## A target mean nearest-neighbour distance: choosing among crystals of space group P-6m2

We look for a mean nearest-neighbour distance of 2.49 Å, within 0.04 Å, among 10 crystals of space group P-6m2, calculating one candidate at a time with PBEsol in VASP.

Here are the candidates with their known mean atomic mass:

| candidate | mean atomic mass (u) |
|---|---|
| Nb2MoN3 | 54 |
| La2GaInNi8 | 78 |
| TaNb5C6 | 60 |
| WN2 | 71 |
| MgInAu2Sn | 130 |
| CrRuCN | 45 |
| ZnAl2SnO6 | 33 |
| NiCu3 | 62 |
| ZrHf9 | 170 |
| GaIn2TlTe6 | 127 |

In earlier results for crystals of space group P-6m2, the mean nearest-neighbour distance mostly rises with the mean atomic mass, so a higher mean atomic mass points to a larger mean nearest-neighbour distance. This guides our choice.

Candidate one is GaIn2TlTe6, and its mean nearest-neighbour distance is 2.86 Å. That is too high, so the next crystal should have a lower mean atomic mass: La2GaInNi8, with 78 u. It gives 2.50 Å. That is close enough to the target of 2.49 Å, so this crystal is the answer.